Selection from crystals of space group P4mm that contain oxygen by density

The search covers 12 crystals of space group P4mm that contain oxygen, with a target density of 4.342 g/cm³ and a tolerance of 0.200 g/cm³. Calculations are made with r2SCAN in the unnamed plane-wave code, one candidate at a time. Known values of the mean atomic mass for all candidates are as follows.

| candidate | mean atomic mass (u) |
|---|---|
| CaSnO2 | 48 |
| Zr2Ge2SO | 63 |
| Zr2Ge2SeO | 70 |
| AgBiO2 | 87 |
| LaInAg2Se2O2 | 82 |
| CaTiO3 | 27 |
| K2TaNbO6 | 45 |
| NaNbO3 | 33 |
| SrZrO3 | 45 |
| KNbO3 | 36 |
| HfPbO3 | 87 |
| Zr2Ge2TeO | 79 |

Earlier results for crystals of space group P4mm that contain oxygen show that those with a higher mean atomic mass mostly have a higher density. This is used to guide the choice of candidates.

1. The first candidate is Zr2Ge2SO, with a density of 6.434 g/cm³.
2. Too high. A lower mean atomic mass is chosen next, that of KNbO3 (36 u), which yields 4.606 g/cm³.
3. The linear estimate based on the last two results is a mean atomic mass of 32 u. NaNbO3, with 33 u, is the closest candidate left, and 4.364 g/cm³ is obtained.

The crystal sought is thus identified after three runs.